We look for a crystal with a minimum direct gap of 0.62 eV within 0.10 eV among 13 crystals that contain selenium. Each candidate gets its own HSE06 calculation in VASP.

The candidates and their known mean atomic masses:

| candidate | structure | mean atomic mass (u) |
|---|---|---|
| Al2AgAsSe2 | I-4m2 | 65.8 |
| CdHg2Se2S | Cmc2_1 | 117.3 |
| La2SeNF | C2/m | 78.0 |
| Al4HgAs4Se | R3m | 68.7 |
| CdPb2SeS2 | P-3m1 | 111.7 |
| MgSnPbSe3 | P3m1 | 97.9 |
| AlGaCu2Se4 | I-4 | 67.5 |
| InCd2AgSe4 | I-42m | 95.4 |
| Zn3HgSe4 | Cm | 89.1 |
| Ga2TeSe | Ima2 | 86.5 |
| NaMg2AlSe4 | I-42m | 51.8 |
| AlAgSe2 | I-42d | 73.2 |
| HfPb2Se4 | I4/mmm | 129.8 |

We let earlier results guide the choice: for crystals that contain selenium, the minimum direct gap is mostly smaller where the mean atomic mass is higher.

First we compute Zn3HgSe4 and find a minimum direct gap of 1.49 eV.

The value lies above the target, so the next candidate has a higher mean atomic mass: CdHg2Se2S at 117.3 u, giving 0.64 eV.

With this the target 0.62 eV is reached, and this crystal is our answer. The search uses two runs.